Which of 11 crystals that contain tungsten has a mean nearest-neighbour distance of 2.455 Å, within 0.030 Å, was determined by calculating the mean nearest-neighbour distance of the candidates one by one with LDA in GPAW.

The candidates are listed below together with their known mean atomic mass.

<table>
<tr><th>candidate</th><th>mean atomic mass (u)</th></tr>
<tr><td>IrW7 (Pm-3)</td><td>185</td></tr>
<tr><td>WMoB (P3m1)</td><td>97</td></tr>
<tr><td>AlW (P4/mmm)</td><td>105</td></tr>
<tr><td>TiFe8WMo2 (P3m1)</td><td>73</td></tr>
<tr><td>WO3 (ReO3 type)</td><td>58</td></tr>
<tr><td>Sr2ZnWO6 (I4/m)</td><td>52</td></tr>
<tr><td>CoWSi (half-Heusler)</td><td>90</td></tr>
<tr><td>ReW (CsCl type)</td><td>185</td></tr>
<tr><td>K2WCl6 (Fm-3m)</td><td>53</td></tr>
<tr><td>W2Se3S (Cm)</td><td>106</td></tr>
<tr><td>NbW (Cmmm)</td><td>138</td></tr>
</table>

Earlier results for crystals that contain tungsten show that those with a higher mean atomic mass mostly have a larger mean nearest-neighbour distance. This trend was used to guide the choice of candidates.

Initially, WMoB was calculated, and its mean nearest-neighbour distance was found to be 2.139 Å. Since the value fell short of the target, NbW, with a higher mean atomic mass of 138 u, was calculated next, yielding 2.746 Å. According to a linear estimate, the target corresponded to a mean atomic mass of about 118 u. The next candidate was W2Se3S (106 u), which gave 2.444 Å. This crystal matches the target of 2.455 Å within the tolerance and was accordingly taken as the result of the search.